Tuning the volume per atom of MgZnSeS (Pmm2) by strain along [001] under uniaxial stress

Target: a volume per atom of 23.413 Å³ ± 0.008 Å³ for MgZnSeS (Pmm2). Parameter varied: strain along [001] under uniaxial stress. Method: PBE, VASP. The available settings are limited to -1, 0, +1 and +2 %, and each run uses one of these.

At +2 % the first result is 23.470 Å³. At this stage the result is too high, and stretching a crystal usually gives it more volume. Setting 0 % is therefore run next. It gives 23.357 Å³. Drawing a straight line through the two latest results puts the target near +1.0 %, so the next run is at +1 %. It gives 23.413 Å³. This meets the target of 23.413 Å³: at +1 % the result is 23.413 Å³, after three runs in all.